The question is which of 13 crystals that contain vanadium reaches a volume per atom of 25.09 Å³, with a tolerance of 0.20 Å³. MACE-MPA-0 calculations in MACE test one candidate at a time.

The table gives the mean atomic mass, already known, for every candidate.

```
candidate,structure,mean atomic mass (u)
HfTi2VSi4,Pmm2,54.7
HfTiV2O8,P1,38.0
VWCN,Pmm2,65.2
NbV,P4/mmm,71.9
V2Te3,R-3,96.9
VCo3,I4/mmm,56.9
Li4TaNbVBiO12,R3,37.7
VWSi4,F222,57.9
VWAs2,P-3m1,96.2
V2Zn3Al3,C222,47.4
VCr3,Fm-3m,51.7
VCoNi3Pd3,P-4m2,75.7
Zr2VMoN4,P4mm,48.2
```

Earlier results for crystals that contain vanadium link mean atomic mass and volume per atom: where the mean atomic mass is higher, the volume per atom is mostly larger. This rule guides the search.

The first calculation, for VWAs2, gives 15.52 Å³.

That lies below the target. Choosing a higher mean atomic mass leads to V2Te3, at 96.9 u, which gives 25.04 Å³.

This crystal is the one that was looked for, so the search ends here.